Using PBE+D3(BJ) in VASP, runs at several settings of strain along [11-20] under uniaxial stress are made until the volume per atom of MnBi2Te4 (R-3m) lies within 0.03 Å³ of 30.31 Å³. Results can be obtained for -4.5, -3, -1.5 and 0 %, and for no other settings.

At 0 %, the first run gives 30.47 Å³. Here the value is too high. It is known that stretching a crystal usually gives it more volume, so -3 % is chosen next. The run gives 30.12 Å³. From the last two runs, a linear estimate gives about -1.4 %. Of the settings available, -1.5 % is nearest: 30.31 Å³. That result is close enough to the target of 30.31 Å³, and the search stops after three runs.